Task: find the biaxial strain in its plane that gave ZrTiSn2S8 (single layer) a minimum direct gap of 0.243 eV, to within 0.010 eV. The calculations were done with PBE in GPAW. Only 0, +1, +2 and +4 % were open to calculation, so the answer had to be chosen from among these values.

The search started with a run at 0 %, which gave 0.184 eV. With the first run at the end of the available range and its result too low, every remaining candidate lay on one side. We took +2 % next and obtained 0.305 eV. Drawing a straight line through the last two results, we estimated the target at about +1.0 %. We ran at +1 %, the nearest available setting, and obtained 0.244 eV. The result was close enough to 0.243 eV, within the tolerance, and the search stopped here.